For TeO3 (R-3c), the biaxial strain in the (10-10) plane is varied until the band gap comes to 2.052 eV, within 0.020 eV. The calculations use r2SCAN in the unnamed plane-wave code. The choice of setting is restricted to -1.6, -0.8, 0, +0.8 and +1.6 %.

Starting at 0 % gives 1.957 eV.

Too low. To find the direction, a second run follows at +0.8 %, giving 1.843 eV.

From the last two runs, a linear estimate gives roughly −0.67 %. The closest setting that can be used is −0.8 %. It yields 2.061 eV.

This is within the tolerance, and the search ends after three runs.